### Screening crystals that contain tin by elastic constant C11

Which of 8 crystals that contain tin has an elastic constant C11 of 84 GPa, within 7 GPa? We calculate the elastic constant C11 for one candidate at a time with SevenNet-0 in SevenNet 0.13.0.

The table below lists the mean nearest-neighbour distance of each candidate from earlier calculations.

| candidate | mean nearest-neighbour distance (Å) |
|---|---|
| Ca3SnS (Pm-3m) | 2.87 |
| CdSnO3 (R-3) | 2.12 |
| BaHfSnPbO6 (P4/mmm) | 2.25 |
| Si2Ge3Sn3 (P3m1) | 2.56 |
| Ba2TaSnO6 (P4/mmm) | 2.23 |
| Nb4NiSn (P4/mcc) | 2.61 |
| Sn2SeS (R-3m) | 2.96 |
| GeSn2 (fluorite) | 3.02 |

For crystals that contain tin, earlier results link a larger mean nearest-neighbour distance to a lower elastic constant C11 in most cases. The choice of candidates follows this rule.

Starting with Ba2TaSnO6, we get 233 GPa. Since the value is above the target, the next choice is Ca3SnS, whose mean nearest-neighbour distance is larger at 2.87 Å. The result is 96 GPa. Drawing a straight line through the last two results gives a mean nearest-neighbour distance of about 2.93 Å for the target. Next, then, is Sn2SeS (2.96 Å), with 76 GPa. This search ends after three runs with no match for the target of 84 GPa. By the search rule, the mean nearest-neighbour distance of the wanted crystal should lie between 2.87 Å and 2.96 Å. No candidate left on the list has a mean nearest-neighbour distance there. The best result so far was that of Sn2SeS, at 76 GPa.